At which biaxial strain in the (001) plane does the strain normal to the plane of Ni2Pd2SiGe3 (Pm) reach −1.154 %, within 0.200 %? Calculations with MACE-MPA-0 in MACE 0.3.16 answer this. Runs could be performed at -2, -1, +1 and +2 % and at no other settings.

The first run, at −2 %, gives 2.202 %.
Here the value was too high, and a crystal that is stretched in a plane usually gets thinner across it. The next setting chosen on that basis was +1 %, giving −1.046 %.
The result falls within the tolerance, which concluded the search.